This search looked for the biaxial strain in the (111) plane that brought the volume per atom of MnNi2Sn (Heusler) to 13.10 Å³, with a tolerance of 0.03 Å³, using PBEsol in VASP 6.6.1. The workflow allowed runs at -1.6, -0.8, 0, +0.8 and +1.6 % and at no other settings.

A first calculation was made at 0 %. The result was 13.24 Å³. The run left the value too high. As stretching a crystal usually gives it more volume, the setting was moved to -0.8 %, and the result was 13.11 Å³. This value was accepted as within the tolerance, which ended the search.